Finding a target band gap among crystals of space group I-4

Among 10 crystals of space group I-4, the search looks for one with a band gap of 0.995 eV (within 0.200 eV). Each candidate is calculated separately with SCAN in VASP. All crystal structures in this set come from an earlier relaxation with r2SCAN. Below, the candidates are listed with their mean atomic mass, which did not need to be calculated for the search.

| candidate | mean atomic mass (u) |
|---|---|
| MgCdSn2P4 | 62.3 |
| Al2HgS4 | 54.7 |
| CdHg4Te4Se | 150.4 |
| ZnGa2S4 | 47.6 |
| AlPO4 | 20.3 |
| ZnHg4Te4Se | 145.7 |
| Hf2TaAlO8 | 57.7 |
| LuHf2TaO8 | 70.1 |
| Cd5Te4Se | 115.1 |
| ScHf2TaO8 | 59.2 |

Among crystals of space group I-4, earlier results suggest that the band gap mostly falls as the mean atomic mass rises. The search uses this to choose the next candidate.

ZnHg4Te4Se is calculated first, with a result of 0.000 eV.

That is below the target. The next candidate therefore has a lower mean atomic mass: Cd5Te4Se, at 115.1 u, which gives 0.894 eV.

The search stops here, since this crystal is the one that was looked for.